### Finding the pressure that gives BP (wurtzite) a target density

We looked for the pressure that brings the density of BP (wurtzite) to 3.194 g/cm³ (tolerance 0.010 g/cm³), calculating with PBEsol in SIESTA 5.4.2. Only 0, 4, 8 and 16 GPa can be used as settings for the runs.

Starting at 0 GPa, we obtain 2.941 g/cm³. The current value is too low. As pressure raises the density, 8 GPa is the sensible next step, and it gives 3.077 g/cm³. From the last two runs, a linear estimate gives roughly 14.9 GPa. The run at 16 GPa, the closest available, yields 3.198 g/cm³. Close enough to 3.194 g/cm³, so the search is complete.